### Screening crystals that contain cobalt by density of states near the Fermi level

Using LDA (VWN) in FLEUR MaX-R8.1, we calculate the density of states near the Fermi level of 10 crystals that contain cobalt one at a time until one comes to 1.264 states/eV per atom, within 0.030 states/eV per atom. We took the crystal structures as relaxed beforehand with PBE.

For every candidate we already know the mean atomic mass, given in the following table.

```
candidate           mean atomic mass (u)
CoCu2Pt (Cmmm)                      95.3
Al2CoCu (P4/mmm)                    44.1
GaCo (CsCl type)                    64.3
FeCo3 (Cu3Au type)                  58.2
Co2Rh (CdI2 type)                   73.6
CoPd3 (Cu3Au type)                  94.5
AlCo (R-3m)                         43.0
Fe2CoNi (P4/mmm)                    57.3
CoMo3 (P4/mmm)                      86.7
In3Co2Ni (P-3m1)                    86.8
```

For crystals that contain cobalt, earlier results suggest that the density of states near the Fermi level is mostly higher where the mean atomic mass is higher. We let this guide the search. For the first candidate, Fe2CoNi, the calculation gives 1.106 states/eV per atom. The value is too low. FeCo3 has a higher mean atomic mass, namely 58.2 u, so it comes next, giving 1.204 states/eV per atom. The result is below the target, so we pick a crystal with a higher mean atomic mass. GaCo, at 64.3 u, gives 0.643 states/eV per atom. The result for GaCo moved away from the target, against the rule of thumb, so the mean atomic mass is not all that counts. We carry on with the search. To bring the result up, we choose CoCu2Pt, whose mean atomic mass is higher at 95.3 u. The calculation gives 1.239 states/eV per atom. The value agrees with the target within the tolerance, and the search is complete after four runs.